We have 13 crystals of 5 elements, and we want to find one with a formation energy of -0.431 eV/atom, within 0.100 eV/atom. The formation energy is calculated with MACE-MPA-0 in MACE 0.3.16, one candidate at a time.

For each candidate, the mean nearest-neighbour distance is already known from earlier calculations. The table that follows lists them.

\begin{tabular}{lr}
\hline
candidate & mean nearest-neighbour distance (Å) \\
\hline
ZnAl3GaCdO8 (R3m) & 1.9601 \\
CdCu2SnSe3S (Cm) & 2.4189 \\
AlGa2InSb3As (Cm) & 2.6191 \\
NaZrTiBiO6 (Cm) & 1.9939 \\
BaCaZrNbO6 (Amm2) & 2.1633 \\
AlGa3InSbAs4 (Cm) & 2.5217 \\
BaSrZrSnO6 (I-4) & 2.2242 \\
BaSr3Zr2Sn2O12 (I4mm) & 2.2330 \\
Ba4ZnCd3Se4O4 (Pm) & 2.3974 \\
Al4Ga2InAs6P (Cm) & 2.4625 \\
ZrHfTiNbO8 (Pmmm) & 2.0507 \\
NaLiSc2Hf4O12 (Pm) & 2.0602 \\
YCd4SbSO3 (P4mm) & 2.3406 \\
\hline
\end{tabular}

Earlier results for crystals of 5 elements show that those with a larger mean nearest-neighbour distance mostly have a higher formation energy as well. We can use this to guide our choice among the candidates.

We start with AlGa3InSbAs4, whose formation energy comes out as -0.288 eV/atom. To bring the value down, a crystal with a smaller mean nearest-neighbour distance is needed. Al4Ga2InAs6P, with a mean nearest-neighbour distance of 2.4625 Å, gives -0.415 eV/atom. This falls within the tolerance, so the search is complete after two runs, and this crystal is our answer.